At which share of Sr replaced by Mg does the lattice parameter c of Sr (hcp) come to 5.9586 Å, within 0.0900 Å? The following runs with PET-OMat-S in UPET settle this. Runs are limited to 0, 12.5, 50, 75 and 100 %, and no other setting can be chosen.

At 75 %, the first calculation gives 5.4413 Å. Since the result is too low and a single point says nothing about the direction, we add a run at 50 %, which gives 5.9083 Å. That is close enough to 5.9586 Å to fall within the tolerance, and the search stops after two runs.